Target: an elastic constant C11 of 212.3 GPa, within 7.0 GPa, among 11 crystals of space group P-3m1. Candidates are calculated sequentially with MACE-MPA-0 in MACE.

Each candidate's mean nearest-neighbour distance has already been calculated. The values are summarised in the table below.

| candidate | mean nearest-neighbour distance (Å) |
|---|---|
| Pt2Ru3 | 2.56 |
| La3Sb2S | 3.14 |
| ZnPb2S3 | 2.83 |
| Li2Mg2Pb2O5 | 2.24 |
| KAg3O2 | 2.33 |
| MnPtTe2 | 2.84 |
| Zr2SiN3 | 2.14 |
| CrFeP2 | 2.27 |
| Zn2PbS3 | 2.63 |
| Mg2HgO3 | 2.19 |
| CoCu5 | 2.55 |

For crystals of space group P-3m1, earlier calculations indicate that a lower elastic constant C11 mostly accompanies a larger mean nearest-neighbour distance. The candidates are ranked accordingly. The first candidate is MnPtTe2, with a calculated elastic constant C11 of 70.4 GPa. Since the value is too low, CrFeP2 is tried next because of its smaller mean nearest-neighbour distance of 2.27 Å. Its result is 146.4 GPa. Too low. The next choice is Zr2SiN3, whose mean nearest-neighbour distance of 2.14 Å is smaller, and it yields 322.5 GPa. The last two results, joined by a straight line, indicate a mean nearest-neighbour distance of around 2.22 Å. The closest candidate still available is Li2Mg2Pb2O5 (2.24 Å). Its result is 147.7 GPa. A straight line through the last two results puts the target at a mean nearest-neighbour distance of about 2.20 Å. Of the remaining candidates, Mg2HgO3 comes closest (2.19 Å), and it gives 215.4 GPa. That matches the target within the tolerance, and the search stops.